The task was to find which of 9 films with (001) faces had an electron affinity of 4.026 eV, within 0.100 eV. The electron affinity was calculated with PW91 in SIESTA for one candidate at a time. Before the search began, we collected the band gap of each candidate from earlier calculations, as shown in the table.

| candidate | crystal structure | film | band gap (eV) |
|---|---|---|---|
| ZnS2(001) | Pa-3 | 9.0 Å | 1.4 |
| MgO(001) | rock salt | 8.4 Å | 3.8 |
| Lu2Sc2SO5(001) | – | 12 Å, S at the surface | 1.6 |
| TiO2(001) | P4_2/mnm | 7.4 Å | 1.5 |
| Mg2ZnO3(001) | Immm | 13.6 Å | 1.5 |
| BaO2(001) | I4/mmm | 6.9 Å | 2.6 |
| Lu2Sc2SeO5(001) | – | 12 Å, Se at the surface | 0.4 |
| GaN(001) | – | 8 Å, Ga at the surface | 0.2 |
| LuScO3(001) | – | 12 Å, O at the surface | 3.9 |

The choice of the next candidate followed earlier results for films with (001) faces, in which a larger band gap was mostly accompanied by a smaller electron affinity. The first candidate was LuScO3(001), whose electron affinity came out at 2.079 eV. That was too low, so a crystal with a smaller band gap came next: Lu2Sc2SO5(001), whose band gap was 1.6 eV. It gave 4.052 eV. This was the crystal in question, found after two runs.